**Searching crystals of three elements for a target transverse speed of sound**

Task: find which of 14 crystals of three elements has a transverse speed of sound of 2.96 km/s within 0.10 km/s, calculating the transverse speed of sound with GFN1-xTB in tblite 0.8.0 for one candidate at a time. Known volumes per atom of the candidates, from earlier calculations:

```
candidate  structure  volume per atom (Å³)
Al4GaAs5         I-4                22.133
B6AsN5          P31m                 7.061
Ga2InAs3      P6_3mc                24.506
Ga5InP6           Cm                22.910
Si4GeSn         Pmma                23.809
IrRu3O8         Cmmm                10.787
AlGa2P3        I-4m2                22.105
Al5InP6         P3m1                22.336
Al3Ga4As7         P1                22.976
In7AsP6           Cm                26.805
ZrSi5N8           Pm                12.013
TiVC2          Fd-3m                 9.085
AlGa2P3         P3m1                22.113
B5As2P3           C2                12.396
```

The choice is guided by earlier results for crystals of three elements: a larger volume per atom mostly means a lower transverse speed of sound.

In7AsP6 comes first and yields 2.21 km/s. The result is too low. Si4GeSn, with the smaller volume per atom of 23.809 Å³, follows and gives 3.04 km/s. This crystal is therefore the answer, found after two runs.